# Mn2SiGe (P2_1): finding the right biaxial strain in the (001) plane for a target strain normal to the plane

Task: tune the biaxial strain in the (001) plane until Mn2SiGe (P2_1) has a strain normal to the plane of -0.5 %, within 0.1 %. All runs are PBEsol in the unnamed code. The available settings are limited to -1.6, -0.8, +0.8 and +1.6 %, and the answer must be sought among these.

Starting point +1.6 %, result -0.9 %. With the value too low and knowing that a crystal that is stretched in a plane usually gets thinner across it, we step over to -0.8 %. That run gives 0.5 %. Going by a linear estimate, about +0.91 %. The nearest setting is +0.8 %, giving -0.5 %. That matches -0.5 % within the tolerance. Search finished.